**Hunting through crystals that contain indium for a target maximum zone-centre phonon frequency without LO shift**

My aim was a crystal with a maximum zone-centre phonon frequency without LO shift of 711 cm⁻¹, within 20 cm⁻¹, chosen from 11 crystals that contain indium. I calculated each candidate's maximum zone-centre phonon frequency without LO shift in turn with SevenNet-l3i5 in SevenNet 0.13.0.

Each candidate's mean atomic mass was available before the search:

```
candidate          mean atomic mass (u)
Ga6InSb5N2 (R3m)                     84
InBiSO2 (I4mm)                       78
Al2In3As3P2 (Cm)                     69
InAuTeSe (P3m1)                     130
Ga2InSb3 (Cmc2_1)                   103
InAg2AuPd (R3m)                     127
Al3InO6 (R-3)                        29
GaInSe2 (I222)                       86
InNi2Bi (Pmn2_1)                    110
AlInBiAs (R3m)                      106
LiInSe (P4/mmm)                      67
```

For crystals that contain indium, earlier results show a clear tendency: a higher mean atomic mass mostly comes with a lower maximum zone-centre phonon frequency without LO shift. I let this guide the choice. I began with AlInBiAs and got 286 cm⁻¹. Falling short of the target, I turned to a crystal with a lower mean atomic mass, Al3InO6 at 29 u. It gives 703 cm⁻¹. This is the crystal I was looking for, and the search ends after two runs.